Using PBEsol in GPAW, we will calculate the basal-plane product of resistivity and mean free path of 12 crystals that contain copper one by one until we find one at 6.231 ×10⁻¹⁶ Ω m², allowing a deviation of 0.300 ×10⁻¹⁶ Ω m². Here is the volume per atom of every candidate, taken from earlier calculations:

| candidate | volume per atom (Å³) |
|---|---|
| InCuAuPd (P3m1) | 18.6 |
| Al3Cu2 (P-3m1) | 14.6 |
| CuPd (R-3m) | 13.2 |
| Cu2Pd (I4/mmm) | 12.5 |
| TiCoCuPt (P4mm) | 13.0 |
| NiCu2 (I4/mmm) | 11.0 |
| CoCu (P4/mmm) | 11.0 |
| Ta2CuRu (I4/mmm) | 15.0 |
| TiCu2Ag (I-4m2) | 13.9 |
| Al3CuPt (P3m1) | 15.4 |
| AlNiCu (P3m1) | 12.1 |
| InCu2 (P6/mmm) | 14.6 |

What do earlier results for crystals that contain copper tell us? Mostly, a larger volume per atom goes together with a larger basal-plane product of resistivity and mean free path, and we will let this guide the choice. First on the list is InCuAuPd, which gives a basal-plane product of resistivity and mean free path of 10.972 ×10⁻¹⁶ Ω m². That is too high, so next is a crystal with a smaller volume per atom: Al3CuPt, at 15.4 Å³. It gives 14.717 ×10⁻¹⁶ Ω m². This time the rule of thumb did not hold: Al3CuPt took us further from the target. Clearly the volume per atom is not the only factor, so we go on. Because the result is too high, we choose CoCu, whose volume per atom of 11.0 Å³ is smaller. Its result is 6.127 ×10⁻¹⁶ Ω m². This is the crystal we were looking for, so the search is finished.